# Finding a crystal of the desired band gap among crystals of space group P3m1

We looked for a crystal with a band gap of 3.6 eV, within 0.2 eV, among 11 crystals of space group P3m1. Each candidate was calculated in turn with HSE06 in VASP 6.6.1. Relaxation of the crystal structures had been carried out earlier, with PBE.

For every candidate, the mean atomic mass had been known beforehand. The values are given below.

```
candidate	mean atomic mass (u)
Mg2ZnS3	35.03
Y3Sc2InN6	46.29
In2SbN	91.35
Al3Ga2BN6	26.27
Cd4TeSe3	101.77
Cd6TeSe2S3	88.02
Al4GaBN6	22.71
Ga2InSbAs2	87.64
Al3InAs2N2	46.70
Mn2TeO	63.37
ScInPN	51.19
```

In choosing among the candidates, use was made of earlier results for crystals of space group P3m1: those with a higher mean atomic mass had mostly shown a smaller band gap. Starting with Cd4TeSe3, the calculation gave 0.9 eV. Too low a value led to Mn2TeO, whose mean atomic mass of 63.37 u was lower. The calculation gave 0.0 eV. The calculation for Mn2TeO went against the rule of thumb and led away from the target. Evidently more than the mean atomic mass mattered. The search went on. Since the result was too low, the search moved to Al4GaBN6, a crystal with a lower mean atomic mass of 22.71 u. Its value was 4.8 eV. By a linear estimate through the last two results, the target lay at a mean atomic mass of about 32.88 u. Of those not yet calculated, Mg2ZnS3, at 35.03 u, came closest. It gave 3.7 eV. This result met the target of 3.6 eV within the tolerance, so the crystal sought had been identified after four runs.